This search looks for the biaxial strain in the (0001) plane at which the in-plane stress of Zn2CdSeS2 (P3m1) equals -2.86 GPa within 0.30 GPa. Each run is a MACE-MPA-0+D3(BJ) calculation in MACE. Runs are possible at -2.4, -1.2, +1.2 and +2.4 %, and at no settings outside this list.

The first run, at +1.2 %, gives 1.23 GPa.

The value so far is too high. Since more stretching needs more tensile stress, I moved to -2.4 %, which gave -2.77 GPa.

That is within the tolerance, so the search stops here.